### Selection from crystals of space group R3m by band gap

Among 12 crystals of space group R3m, a crystal with a band gap of 0.44 eV, within 0.10 eV, was sought. The band gap was calculated for one candidate at a time with mBJ in VASP. Atomic positions and cell parameters were taken from earlier relaxations with PBEsol. The mean atomic mass of each candidate, known beforehand, is listed below.

| candidate | mean atomic mass (u) |
|---|---|
| ZnS | 48.7 |
| Hg2TeSe | 151.9 |
| K2TaNbO6 | 44.8 |
| InAlSb2 | 96.3 |
| Si4Ge | 37.0 |
| Si4GeSn3C8 | 39.8 |
| BaTiO3 | 46.6 |
| HgPbSeS | 129.7 |
| Al8Sb4As3P | 59.9 |
| Mg2Zn3O5 | 32.5 |
| AlAgPt3O8 | 65.2 |
| MgAlInO4 | 32.9 |

For crystals of space group R3m, earlier results indicate that the band gap tends to be smaller when the mean atomic mass is higher. This was used to select the next candidate.

The first candidate is MgAlInO4, with a band gap of 4.61 eV.

The value lies above the target. Hg2TeSe, whose mean atomic mass is higher at 151.9 u, was calculated next and gives 0.00 eV.

A straight line through the last two points reaches the target at a mean atomic mass of about 140.5 u. Among the candidates not yet calculated, HgPbSeS (129.7 u) is closest and yields 0.42 eV.

The result matches the target of 0.44 eV within the tolerance, so this is the crystal sought.